A screen of crystals that contain ruthenium for a given density of states near the Fermi level

This record asks which of 11 crystals that contain ruthenium has a density of states near the Fermi level of 0.713 states/eV per atom, to within 0.030 states/eV per atom. The density of states near the Fermi level is calculated for one candidate at a time with LDA in GPAW. The crystal structures had been relaxed beforehand with r2SCAN, not with the method used for these calculations. For reference, the mean atomic mass of every candidate is given below.

```
candidate,structure,mean atomic mass (u)
Al4CuRu,C2/m,45
K2ZrRuO6,Fm-3m,37
RuSn2,I4/mcm,113
Ta2NbRu3,P4/mmm,126
Nb3Ru4Mo,Pmmm,97
IrRuO4,Cmmm,60
LaRuGe3,I4mm,92
RuMo2Si6,P-3m1,51
PtRu3,Pmm2,125
Co2RuSi6,P-3m1,43
Al4Ir2Ru2Mo,P3m1,88
```

For crystals that contain ruthenium, earlier results link a higher mean atomic mass to a higher density of states near the Fermi level in most cases, so candidates were chosen with this in mind.

Starting with LaRuGe3, the calculated density of states near the Fermi level is 0.402 states/eV per atom.

Too low. Moving to a higher mean atomic mass, the search takes Ta2NbRu3, at 126 u, which returns 0.724 states/eV per atom.

This crystal meets the target within the tolerance, and the search finished after two runs.